### Looking through crystals of three elements for a given Fermi velocity

Our task is to find, among 10 crystals of three elements, a crystal with a Fermi velocity of 6.439 ×10⁵ m/s, within 0.200 ×10⁵ m/s. Each candidate gets its own revPBE calculation in GPAW. The structures we start from come out of an earlier relaxation with PBE, not with the method used here. Here is the mean atomic mass for all the candidates, known before we begin:

```
candidate	structure	mean atomic mass (u)
MnCoPd2	Pmmm	81.7
FeCoB2	Amm2	34.1
TaWC2	R-3m	97.2
Ti2MnOs	Heusler	85.2
InAuSb2	P-4m2	138.8
Mo2GeSn	P3m1	95.8
Fe2CoSi	P4/mmm	49.7
MnCrP2	P-3m1	42.2
FeCo2Pd	P4mm	70.0
InCuSn	P3m1	99.0
```

If we look at earlier results for crystals of three elements, a higher mean atomic mass mostly comes with a higher Fermi velocity. We choose the next candidate with that in mind. We begin with MnCoPd2 and get 3.134 ×10⁵ m/s. That is too low, so we pick a crystal with a higher mean atomic mass: InAuSb2, at 138.8 u, which gives 6.308 ×10⁵ m/s. This crystal meets 6.439 ×10⁵ m/s, and we need to look no further.